The volume per atom of V5SiB2 (I4/mcm) should come to 11.130 Å³, within 0.010 Å³. The question is which strain along [001] under uniaxial stress achieves this, and r2SCAN calculations in VASP settle it. Runs were possible at a fixed set of values, namely -2, -1, 0, +1 and +2 %.

The first run, at 0 %, gives 11.093 Å³. The value stands too low at this point. Because stretching a crystal usually gives it more volume, the right move is clear. The search goes to +1 %. There it finds 11.160 Å³. Here the search comes up empty. The target of 11.130 Å³ falls between the results of the neighbouring settings 0 % and +1 %. Neither one is close enough. +1 % comes nearest, with 11.160 Å³. Interpolating in a straight line suggests the target would be reached at about +0.6 %.